## Finding the biaxial strain in the (0001) plane that gives GaInP2 (P3m1) a chosen band gap

The task: find the biaxial strain in the (0001) plane at which GaInP2 (P3m1) has a band gap of 0.29 eV, within 0.01 eV. We calculate with PW91 in SIESTA 5.4.2. The answer has to come from a fixed set of settings, because runs are possible only at -1.6, -0.8, 0, +0.8 and +1.6 %.

Our first setting is 0 %. It gives 0.40 eV. Too high. With only one run we lack a direction, so we calculate at +0.8 % and find 0.34 eV. If we draw a straight line through the last two results, it hits the target near +1.47 %. At +1.6 %, the nearest setting, we obtain 0.29 eV. The result matches 0.29 eV within the tolerance, which ends the search.